This experiment searches 12 crystals that contain thallium for a Debye temperature of 182.92 K, with a tolerance of 8.00 K. The Debye temperature of each candidate is obtained separately with PET-MAD-S 1.6 in UPET.

Below is the known mean atomic mass of every candidate.

| candidate | structure | mean atomic mass (u) |
|---|---|---|
| HfTl2As2S6 | P-3 | 84 |
| GaInTl2Se4 | I-42m | 114 |
| Y6Tl2SiC | Fm-3m | 98 |
| KTlBr2 | P-3m1 | 101 |
| NaTlF4 | R-3m | 51 |
| RbMg2TlF6 | P4/mmm | 45 |
| KTiTlF6 | P3m1 | 45 |
| SrTl2PbI6 | C2/m | 146 |
| Tl3S3N | R3m | 103 |
| Mg10AlTl | C2 | 40 |
| KTlTe | Pnma | 124 |
| VTlC2 | R3m | 70 |

For crystals that contain thallium, previous results show that the Debye temperature is mostly lower where the mean atomic mass is higher. The next candidate is chosen with this in mind.

The search starts with Mg10AlTl, which gives 300.87 K. Above target. Next: HfTl2As2S6, higher mean atomic mass (84 u). Result: 184.70 K. This is the crystal that was sought, and the search ends.